The question here is simple: which biaxial strain in the (001) plane gives NbS3 (P-1) a band gap of 0.576 eV, to within 0.004 eV? We answer it step by step with SCAN+rVV10 calculations in VASP. A separate method, HSE06+D3, was used to relax the crystal structures before these calculations were run. You cannot pick any setting you like, though. A run can be carried out at -1.6, -0.8, 0, +0.8 and +1.6 % only.

The first run, at 0 %, gives 0.559 eV. Too low, then. One run alone does not show the direction, so we also run at +0.8 %, which gives 0.576 eV. That falls within the tolerance, and the search is complete.